Adjusting the biaxial strain in the (100) plane to set the minimum direct gap of NaCuO (I4/mmm)

For NaCuO (I4/mmm), the aim was to find the biaxial strain in the (100) plane at which the minimum direct gap came to 1.57 eV, to within 0.01 eV. This was done by calculations with PBEsol+U, using SIESTA 5.4.2. The calculations started from structures that had already been relaxed with PBE. No settings other than -4.5, -3, -1.5 and 0 % could be used for the runs.

The value obtained in the first run, at 0 %, was 1.60 eV.

The first run used the extreme setting at one end of the available range, and its value was already too high. Only settings on one side of it could therefore bring the value down, and the next run used −1.5 %, which gave 1.57 eV.

It fell within the tolerance, so the search stopped at this point.